The question is which of 12 crystals of space group P1 reaches a band gap of 6.39 eV, to within 0.10 eV. Each candidate is calculated separately with PBEsol, using VASP. Before choosing, we collect what is already known. Earlier calculations provide the mean nearest-neighbour distance for each candidate:

```
candidate,mean nearest-neighbour distance (Å)
Y2Sc2InN5,2.27
SiGe3N4O2,1.73
GeSn3Se2S6,2.36
Zr3HfS8,2.52
MgZnCd2Se4,2.52
MgZnSn6O8,2.09
ZnCd5W2N8,2.00
Ag2Au3Pt5,2.78
Ge6TeSe2S3,2.56
Si2SnS2O4,1.77
Sc3Al2InN6,2.11
SiCO4,1.44
```

To decide which candidate to try, we use what is known about crystals of space group P1. Earlier results show that those with a larger mean nearest-neighbour distance mostly have a smaller band gap.

Candidate 1 is Sc3Al2InN6, with a calculated band gap of 1.29 eV. The value is short of the target, so a crystal with a smaller mean nearest-neighbour distance comes next. For SiCO4, with 1.44 Å, the result is 6.35 eV. The target is met by SiCO4, with 6.35 eV.